For Nb2O5 (Pbam), we vary the strain along [010] under uniaxial stress until the maximum zone-centre phonon frequency without LO shift matches 989.43 cm⁻¹ to within 0.70 cm⁻¹, calculated with r2SCAN in the unnamed plane-wave code. Calculations are available only at -0.5, 0, +0.5 and +1 %.

The search begins at 0 %, with a result of 991.47 cm⁻¹. The value is too high. To learn which way to move, a second run at +1 % is made, giving 984.36 cm⁻¹.

The last two results, joined by a straight line, meet the target at roughly +0.29 %. At +0.5 %, the nearest setting, the calculation yields 988.08 cm⁻¹. The target of 989.43 cm⁻¹ lies between the results for the neighbouring settings 0 % and +0.5 %, but neither is within the tolerance. The closest is +0.5 %, with 988.08 cm⁻¹. Linear interpolation between the two places the target at about +0.30 %.